### The band gap of NaCl (rock salt) as a function of biaxial strain in the (110) plane

Target: a band gap of 4.899 eV for NaCl (rock salt), within 0.009 eV. Setting: biaxial strain in the (110) plane. Method: PBEsol in VASP 6.6.1. Calculations are available only at 0, +0.75, +1.5 and +2.25 %.

Run one uses +2.25 % and gives 4.836 eV.
The search began at an end of the available settings. That result falls short of the target. The next candidate is +0.75 %, on the only side left. It yields 4.960 eV.
A straight line through the last two points meets the target near +1.49 %. We take +1.5 %, the nearest setting, which gives 4.899 eV.
This value is close enough to 4.899 eV. The search is complete after three runs.